The question is which of 14 crystals of space group C222 that contain oxygen has a maximum zone-centre phonon frequency without LO shift of 610 cm⁻¹, within 20 cm⁻¹. The maximum zone-centre phonon frequency without LO shift is calculated for one candidate at a time with MACE-MPA-0 in MACE 0.3.16.

The following table gives, for each candidate, the mean nearest-neighbour distance taken from earlier calculations.

```
candidate,mean nearest-neighbour distance (Å)
Ti2TaNbO8,1.99
Zr2TiNbO8,2.05
TiSi2O6,1.65
Ge2SnO6,1.77
Si3Sn9O16,1.93
HfTiTa2O8,2.02
GeC2O6,1.43
Zr2GeO6,1.86
Ge3Sn9O16,2.01
ZrGe2O6,1.78
ZrHfNb2O8,2.07
Hf2SnO6,1.95
Ti2NbMoO8,2.00
HfSiGe2O8,1.87
```

In earlier results for crystals of space group C222 that contain oxygen, the mean nearest-neighbour distances and maximum zone-centre phonon frequencies without LO shift mostly move in opposite directions: a larger mean nearest-neighbour distance goes with a lower maximum zone-centre phonon frequency without LO shift. The search draws on this. The search starts with Ge2SnO6, for which the calculation gives 906 cm⁻¹. To bring the result down, a candidate with a larger mean nearest-neighbour distance is needed. The next calculation is for ZrHfNb2O8, with a mean nearest-neighbour distance of 2.07 Å, and gives 618 cm⁻¹. With this result inside the tolerance, the search identifies this crystal as the one sought.